A crystal with a volume per atom of 33.112 Å³, within 0.800 Å³, is sought among 16 crystals that contain bromine. One candidate at a time is calculated with PBE+D3(BJ) in Quantum ESPRESSO.

The candidates and their known mean atomic masses are listed below.

| candidate | mean atomic mass (u) |
|---|---|
| LiAlBr4 (Cmmm) | 58.92 |
| CuBr (P4/nmm) | 71.72 |
| Cd2BrCl3 (Fmm2) | 68.51 |
| RbBr (rock salt) | 82.69 |
| Sn2I3Br (P3m1) | 116.34 |
| NaGaBr4 (Cmcm) | 68.72 |
| SbBrO (P4/nmm) | 72.55 |
| Cs2TeBr6 (Fm-3m) | 96.98 |
| Li2CuBr2Cl (P3m1) | 45.45 |
| LiAlBr2Cl2 (Cm) | 44.10 |
| BeBr2 (Ibam) | 56.27 |
| GaCuBr4 (C2/m) | 75.48 |
| RbGeBr3 (cubic perovskite) | 79.56 |
| ZnCdI2Br2 (Pmm2) | 98.57 |
| Hg2PBr (R3m) | 128.01 |
| RbPbBr3 (cubic perovskite) | 106.48 |

For crystals that contain bromine, earlier results link the mean atomic mass to the volume per atom. Those with a higher mean atomic mass mostly have a larger volume per atom. The search makes use of this trend.

1. Starting with RbBr, the result is 40.287 Å³.
2. Since the value is too high, LiAlBr4 is taken next for its lower mean atomic mass of 58.92 u. The result is 24.556 Å³.
3. Drawing a straight line through the last two results gives a mean atomic mass near 71.85 u. CuBr, with a mean atomic mass of 71.72 u, is the nearest candidate left and yields 20.654 Å³.
4. CuBr does not follow the rule of thumb, as its result moved away from the target. Other factors besides the mean atomic mass play a role. Since the value is too low, RbGeBr3 is taken next for its higher mean atomic mass of 79.56 u. The result is 32.806 Å³.

The crystal therefore meets the target. No further candidates were examined.